### Biaxial strain in its plane needed for a target mean nearest-neighbour distance in NbS2 (single layer)

NbS2 (single layer): vary biaxial strain in its plane until the mean nearest-neighbour distance is 2.4688 Å (tolerance 0.0020 Å). Calculated with PBEsol using GPAW 26.7.0. Runs are available only at -3, -1.5, 0, +1.5 and +3 %.

Start at -3 %. Result: 2.4455 Å. Because stretching a crystal usually moves its atoms apart, a value that is too low calls for a step toward 0 %. Run at 0 %: 2.4606 Å. A line through the last two results gives about +1.6 %. Nearest setting is +1.5 %, result 2.4695 Å. This is within the tolerance around the target of 2.4688 Å, so the search ends here after three runs.